A series of PBEsol calculations in GPAW 26.7.0 was undertaken to establish the biaxial strain in the (10-10) plane at which the density of InTlN2 (P3m1) lies within 0.010 g/cm³ of 8.654 g/cm³. Runs are possible at -1, 0, +1 and +2 % and at no other settings.

The initial run was made at +1 % and produced 8.749 g/cm³. Because stretching a crystal usually lowers its density, a value that is too high indicates which side of the range to pursue. The run at +2 % was chosen on that basis and yields 8.657 g/cm³. This lies within the tolerance of the target, and the search is concluded after two runs.